### A search over biaxial strain in the (010) plane for a target volume per atom in Cd5Hg3Te8 (Pm)

This protocol describes a search for the biaxial strain in the (010) plane at which the volume per atom of Cd5Hg3Te8 (Pm) equals 34.4 Å³ within 0.1 Å³. All runs use LDA in VASP. The runs can only be carried out at the following settings: -3, -1.5, 0, +1.5 and +3 %.

We start at 0 % and obtain 33.3 Å³. Known from physics: stretching a crystal usually gives it more volume. With the current value too low, the search moves to +1.5 % and obtains 33.8 Å³. A straight line through the last two runs reaches the target at about +3.3 %. The nearest available setting is +3 %, which gives 34.4 Å³. The target is reached within the tolerance after three runs, and the search is complete.